Among 11 lead-doped crystals, I looked for one with a maximum gap near the Fermi level of 1.6 eV (within 0.1 eV), calculating the candidates one after another with r2SCAN in VASP.

Earlier calculations already give the distance to the site's neighbours for every candidate, as listed here:

```
candidate  crystal structure                      defect  mean distance to neighbours (Å)
Ga2TeS2               I4_1md  Pb-doped, cell of 30 atoms                            2.798
Si6GeC5                 P31m  Pb-doped, cell of 36 atoms                            2.262
AlGaSbAs                 R3m  Pb-doped, cell of 28 atoms                            2.861
AlGaInAs3               P3m1  Pb-doped, cell of 24 atoms                            2.733
ZrO2                P4_2/nmc  Pb-doped, cell of 24 atoms                            2.106
Na3ClO                 Pm-3m  Pb-doped, cell of 40 atoms                            2.362
AlPO4                 C222_1  Pb-doped, cell of 24 atoms                            2.211
AlInAsP                   Pm  Pb-doped, cell of 24 atoms                            2.717
Y2Sc2InN5                R3m  Pb-doped, cell of 40 atoms                            2.361
SnS2                I4_1/amd  Pb-doped, cell of 24 atoms                            2.673
HgS              zinc blende  Pb-doped, cell of 32 atoms                            2.811
```

The choice of candidates is guided by earlier results for lead-doped crystals, in which a larger distance to the site's neighbours has mostly gone together with a smaller maximum gap near the Fermi level. For the first candidate, Pb-doped AlPO4, the calculated maximum gap near the Fermi level is 4.4 eV. As the result lies above the target, the search continues with Pb-doped HgS, where the distance to the site's neighbours is larger at 2.811 Å, and obtains 0.4 eV. The last two results, joined by a straight line, suggest a distance to the site's neighbours of about 2.631 Å. That makes Pb-doped SnS2 the next choice, with 2.673 Å, and it returns 0.7 eV. From a straight line through the last two points, the target should lie at a distance to the site's neighbours of around 2.259 Å. Pb-doped Si6GeC5, at 2.262 Å, is the closest of those left and gives 1.5 eV. This is the crystal we were looking for, so the search stops here.